**NaF (rock salt): setting the lattice thermal conductivity at 300 K by biaxial strain in the (001) plane**

Search log for NaF (rock salt): which biaxial strain in the (001) plane gives a lattice thermal conductivity at 300 K of 25.77 W/(m K), with a tolerance of 0.20 W/(m K)? Each point is a PET-MAD-S 1.6+D3(BJ) calculation in UPET. Of all possible settings, only -0.5, 0, +0.5 and +1 % can be used in a run.

The search starts at 0 %, which gives 24.14 W/(m K). That is too low, and one run does not show which way to move, so a second run goes at -0.5 %. It gives 25.71 W/(m K). Close enough to 25.77 W/(m K). Done after two runs.